Among 13 crystals that contain tellurium, one is wanted with a minimum direct gap of 1.526 eV, give or take 0.100 eV. The minimum direct gap comes from PBE0@PBE calculations in GPAW 26.7.0, run for one candidate at a time. Before these calculations, all structures had been relaxed with PBEsol.

Each candidate's mean atomic mass is already available, as listed here.

```
candidate   structure  mean atomic mass (u)
LiInTe2         I-42d                 94.24
RbPTeH2O3          Cm                 36.76
CsKMgTe2        P-4m2                 90.30
BaHfTe3          Pnma                139.72
ZrTeO4           Cmmm                 47.14
CdTeO4         Pmn2_1                 50.67
CaPbTe2          R-3m                125.62
Zn3CdTe4           Cm                102.37
Mg3TeC          Pm-3m                 42.51
P2Te2O9            Cc                 35.47
SnTeO4           Cmmm                 51.72
Cs2TeI3Cl3        R3m                 97.83
Cs2Te3         Cmc2_1                129.72
```

Earlier results for crystals that contain tellurium show that those with a higher mean atomic mass mostly have a smaller minimum direct gap, which helps guide the choice.

First up is Zn3CdTe4, with a result of 2.566 eV. That is above the target. Next comes BaHfTe3, with a higher mean atomic mass of 139.72 u, and it gives 1.499 eV. That matches 1.526 eV within the tolerance, so this crystal is the one sought, found after two runs.